# The share of Se replaced by Te at which W3MoSe4S4 (Pm) reaches a given lattice parameter b

Search for the share of Se replaced by Te that brings the lattice parameter b of W3MoSe4S4 (Pm) to 3.2130 Å, within 0.0030 Å. The values are calculated with MACE-MPA-0+D3(BJ) in MACE 0.3.16. The calculations can be done at 0, 25, 50 and 75 % and at no other setting.

First run: 50 %, giving 3.2571 Å. Too high. A single run cannot tell which way to go. The next run is at 0 %: 3.2142 Å. This lies within the tolerance. The search ends.